The volume per atom of crystals of space group P4/mmm and the search for a given value

The question was which of 12 crystals of space group P4/mmm has a volume per atom of 11.48 Å³, within 0.40 Å³. The volume per atom had to be calculated with r2SCAN in VASP 6.6.1 for one candidate at a time.

The known values of mean atomic mass for the candidates are these:

| candidate | mean atomic mass (u) |
|---|---|
| Ni3PtGe4 | 83 |
| BaFe2SnO6 | 46 |
| Al4CuPt | 61 |
| TiMoCN | 42 |
| Al2RhIr | 87 |
| ScAlN2 | 25 |
| Ca2SnPI3 | 87 |
| CdCoO2 | 51 |
| ScAlAs2 | 55 |
| Mg2AgAu | 88 |
| SrTa2PbO6 | 75 |
| AlTlF4 | 51 |

Among crystals of space group P4/mmm, a higher mean atomic mass has mostly gone together with a larger volume per atom in earlier results, and this guided the search. I began with Ca2SnPI3, whose volume per atom came out as 34.22 Å³. As the value was too high, I moved to TiMoCN, whose mean atomic mass of 42 u is lower. It gave 10.02 Å³. The last two results, taken on a straight line, point to a mean atomic mass of about 45 u. With 46 u, BaFe2SnO6 comes nearest of the remaining candidates, and its result was 11.71 Å³. The search can stop here, as this crystal matches the target value, 11.48 Å³.